At which strain along [11-20] under uniaxial stress does Nb2WMoS8 (P-6m2) have a volume per atom of 18.61 Å³, within 0.01 Å³? We answer this question with rev-vdW-DF2 calculations in VASP. The calculations are possible at -0.5, 0, +0.5 and +1 % and at no other setting.

The first run, at 0 %, gives 18.55 Å³. The current value is too low, and stretching a crystal usually gives it more volume. The next setting is therefore +0.5 %. It returns 18.61 Å³. This meets the target of 18.61 Å³ within the tolerance, and the search finishes after two runs.